Goal of this workflow: a volume per atom of 16.28 Å³ (within 0.05 Å³) for ZrSi2O6 (C222), reached by adjusting the pressure. Each run is an r2SCAN calculation in the unnamed code. Calculations are possible at 0, 1.5, 3, 4.5 and 6 GPa, and at no other settings.

At 0 GPa, the first calculation comes out at 17.04 Å³. Running 3 GPa next gives 16.55 Å³. This setting was chosen because the value was too high and pressure lowers the volume per atom. A linear estimate from the last two runs suggests 4.7 GPa. The nearest setting on offer is 4.5 GPa, and it gives 16.31 Å³. That is close enough to 16.28 Å³, and the search ends after three runs.